Question: at which pressure does the volume per atom of Ta6CN5 (P2/m) reach 10.93 Å³, within 0.01 Å³? We answer this with PBE calculations in SIESTA 5.4.2. Runs can be done at 0, 1.5, 3 and 6 GPa and nowhere else. Any answer has to come from one of these settings.

Starting point: 0 GPa. This gives 10.98 Å³. So far the result is too high. From physics, pressure lowers the volume per atom. The next setting is chosen on the side this points to. 1.5 GPa gives 10.93 Å³. This value is close enough to the target of 10.93 Å³. The search took two runs.